## Screening crystals that contain arsenic for a specified estimated Vickers hardness

This entry documents a search among 13 crystals that contain arsenic for an estimated Vickers hardness of 3.47 GPa (tolerance 0.09 GPa), evaluating candidates individually with MACE-MPA-0 in MACE.

The table below lists, for each candidate, the bulk modulus obtained in earlier calculations.

| candidate | structure | bulk modulus (GPa) |
|---|---|---|
| Ga4Sb2AsP | Cm | 55.5 |
| Al2Ga3InSb4As2 | Cm | 51.5 |
| AlGa4Sb3As2 | Imm2 | 51.1 |
| Al4As3P | Pm | 86.3 |
| In3SbAs2 | Cm | 45.8 |
| GaIn3SbAs3 | Amm2 | 46.8 |
| Al3In2As4P | Imm2 | 68.9 |
| AlIn5SbAs5 | Pm | 51.3 |
| Al2InAs3 | Cm | 68.4 |
| GaIn3As3N | Pmm2 | 64.1 |
| Al6Sb5As | Cm | 54.8 |
| AlB2Sb2As | P3m1 | 92.2 |
| GaIn3As4 | P-43m | 54.2 |

Earlier results for crystals that contain arsenic show that those with a higher bulk modulus mostly have a higher estimated Vickers hardness. This guides the choice of the next candidate.

The first calculation, for GaIn3SbAs3, yields 3.03 GPa.

Too low, so the search moves to a higher bulk modulus. GaIn3As4, with 54.2 GPa, gives 3.45 GPa.

This crystal is the one that was sought, and the search ends here.